**SnAs (rock salt): the share of As replaced by Sb that gives a chosen density of states near the Fermi level**

Search over share of As replaced by Sb for SnAs (rock salt). Target density of states near the Fermi level: 0.482 states/eV per atom within 0.006 states/eV per atom. Each run is a PBE calculation in VASP. The available settings are 0, 33.3, 66.7 and 100 %. No others can be run.

At 0 %, the first calculation gives 0.389 states/eV per atom. An extreme setting was used for the first run. The value it gave was too low. The search can only move one way from there. 66.7 % came next. It gave 0.486 states/eV per atom. The target was 0.482 states/eV per atom. This result is within the tolerance. No further runs are needed.